Setting the band gap of ZnTe (wurtzite) by biaxial strain in the (10-10) plane

Which biaxial strain in the (10-10) plane gives ZnTe (wurtzite) a band gap of 1.00 eV? A deviation of up to 0.02 eV is accepted. The band gap is calculated with PBEsol in FLEUR. The structures were relaxed beforehand with r2SCAN. The choice of setting is limited to -2.4, -1.2, 0, +1.2 and +2.4 %.

At 0 %, the result is 1.16 eV. The value is too high. One run cannot tell the direction. We try -1.2 % next and get 1.20 eV. The direction was wrong. We turn to +1.2 %, on the other side, which gives 1.01 eV. The target is 1.00 eV, and this result lies within the tolerance. We stop here.